Which share of Pt replaced by Pd gives TiPtGe (half-Heusler) a mean nearest-neighbour distance of 2.5491 Å, within 0.0004 Å? Runs with PBEsol in the unnamed plane-wave code settle the question. Calculations are available only at the following settings: 0, 25, 50, 75 and 100 %.

The first run, at 25 %, gives 2.5528 Å. The result lies above the target, and one run cannot show which way to move. The run at 0 % gives 2.5633 Å. The last step went the wrong way, so the next run is on the other side, at 50 %. It gives 2.5506 Å. Moving further in the same direction, the run at 75 % gives 2.5489 Å. With this value inside the tolerance, the search is complete after four runs.